At which biaxial strain in the (001) plane does the band gap of W3MoO12 (P4) reach 0.14 eV, within 0.02 eV? TPSS calculations in VASP 6.6.1 answer this. Before these calculations, PBE relaxes the crystal structures. The set of possible settings consists of -1.5, -0.75, 0, +0.75 and +1.5 % and nothing in between.

We begin with 0 %. The result is 0.42 eV. Since the value is too high and the direction unknown, we add a run at +0.75 %. It returns 0.20 eV. The last step went the right way but not far enough, so we go on to +1.5 %. It gives 0.15 eV. This matches the target 0.14 eV within the tolerance, so no further run is needed. The search uses three runs.

The following table collects the runs in the sequence in which they are carried out.

```
strain (%)  band gap (eV)
0                    0.42
0.75                 0.20
1.5                  0.15
```